Screening crystals of space group P1 for a target Debye temperature

The search covers 10 crystals of space group P1, and ends when a candidate with a Debye temperature of 661.35 K, within 20.00 K, is found. Each MACE-MPA-0 calculation is done in MACE.

For reference, the table below lists the mean nearest-neighbour distance of every candidate from previous calculations.

| candidate | mean nearest-neighbour distance (Å) |
|---|---|
| Zn2CdSe2S | 2.4558 |
| NaAg3Ge2S6 | 2.3491 |
| Co2NiCu3Ir2 | 2.5069 |
| ZnCd3Si2Ge2O12 | 1.9131 |
| ScAl6Ga4InN12 | 1.9243 |
| KNaLi6Pb2O8 | 2.0534 |
| ZrHf2Ge3N8 | 1.9013 |
| MgZnCd2O4 | 2.0516 |
| Sc2TaNbO8 | 1.9569 |
| Zn3CdSi2Ge2O12 | 1.8796 |

In earlier results for crystals of space group P1, those with a larger mean nearest-neighbour distance have mostly had a lower Debye temperature. This trend, which holds for crystals of space group P1, is used to guide the choice.

First, MgZnCd2O4 is calculated: 318.50 K. The result falls short of the target, so a crystal with a smaller mean nearest-neighbour distance is needed. Zn3CdSi2Ge2O12, with 1.8796 Å, gives 659.40 K. This is the crystal being sought, so the search ends here.